The target is a band gap of 0.622 eV, within 0.060 eV. There are 10 crystals that contain indium to choose from. Each is calculated in turn with RPBE in SIESTA 5.4.2. Before these calculations, the structures had been relaxed with PBEsol.

The table below gives the mean atomic mass of each candidate, which is already known.

| candidate | structure | mean atomic mass (u) |
|---|---|---|
| In5SbP4 | I-4 | 81.98 |
| AlGa2In2P5 | R3m | 55.09 |
| AlGaIn4Sb6 | P3m1 | 107.21 |
| InAlSb2 | P4/mmm | 96.33 |
| Ga2InP3 | I-4m2 | 57.86 |
| Al5InN6 | P3m1 | 27.81 |
| In2Ni | P-3m1 | 96.11 |
| In2AuSb3 | Cc | 131.98 |
| AlGaIn4As6 | Cm | 83.79 |
| Nb3In | Pm-3n | 98.38 |

Earlier results for crystals that contain indium show a trend. Those with a higher mean atomic mass mostly have a smaller band gap. We use this to guide the choice. The search begins with AlGaIn4Sb6. Its band gap is 0.000 eV. This is too low, so the next candidate has a lower mean atomic mass: In5SbP4, with 81.98 u. It gives 0.651 eV. This is the crystal we were looking for. No more candidates are needed.